For WB2 (P6_3/mmc), the biaxial strain in the (10-10) plane is varied until the calculated density equals 12.28 g/cm³ within 0.02 g/cm³. All runs use PBE in VASP 6.6.1. Calculations are available only at the settings -1, -0.5, 0, +0.5 and +1 %.

Starting at -0.5 %, the calculation produces 12.38 g/cm³. The value so far is too high. Since stretching a crystal usually lowers its density, the next run used +0.5 %, which gave 12.20 g/cm³. A straight line through the last two runs reaches the target at about +0.06 %. The nearest available setting is 0 %, which gives 12.29 g/cm³. This is close enough to the target of 12.28 g/cm³, and the search stops.